The aim is a minimum direct gap of 2.34 eV for ZnS (R3m), within 0.01 eV, by changing the strain along [1-100] under uniaxial stress. Each setting was calculated with LDA, using SIESTA. Keep in mind that we can only run the calculations at -4.5, -3, -1.5 and 0 %, so the answer has to be one of those settings.

I started at 0 %, which gives 2.43 eV.

Starting at an extreme setting has a useful consequence here: the value was too high, so every remaining candidate lies on the same side. The next run used -1.5 % and returned 2.39 eV.

The last two points, joined by a straight line, hit the target at about -3.4 %. The nearest setting to that is -3 %, which comes out at 2.34 eV.

That is close enough to 2.34 eV, so no further runs were needed.